This search finds the biaxial strain in the (0001) plane that brings the mean nearest-neighbour distance of GeSn (R-3m) to 2.6326 Å, with a tolerance of 0.0020 Å. All runs were done with PBEsol in VASP. For this question, the choice is limited to 0, +1, +2 and +3 %, since those are the only settings at which runs are possible.

We start at 0 %. This gives 2.6151 Å. The current value is too low, and stretching a crystal usually moves its atoms apart. This points to +2 % as the next setting. The run gives 2.6371 Å. Between 0 % and +2 % the value crosses the target, so we run at +1 % and get 2.6261 Å. The target of 2.6326 Å is bracketed by +1 % and +2 %, two neighbouring settings, and no available setting hits it within the tolerance. We report +2 % as the closest, at 2.6371 Å. Drawing a straight line between the two results gives a crossing at about +1.6 %.

Below is the complete list of runs, kept in the order in which they were done.

| strain (%) | mean nearest-neighbour distance (Å) |
|---|---|
| 0 | 2.6151 |
| 2 | 2.6371 |
| 1 | 2.6261 |